A target minimum direct gap of 0.75 eV for Sc2Ge2Te5 (P-3m1), within 0.01 eV, is approached by varying the strain along [0001] under uniaxial stress, with each run computed using rev-vdW-DF2 in VASP. No settings other than -0.75, 0, +0.75 and +1.5 % were available for the calculations.

The first run, at 0 %, gives 0.78 eV.
The result is too high. Since a single run does not indicate which direction to take, a further calculation at +0.75 % is made, yielding 0.81 eV.
A linear estimate from the last two runs places the target near -0.75 %, so the closest available setting, -0.75 %, is used next and yields 0.75 eV.
The tolerance is therefore satisfied, and the search was completed after three runs.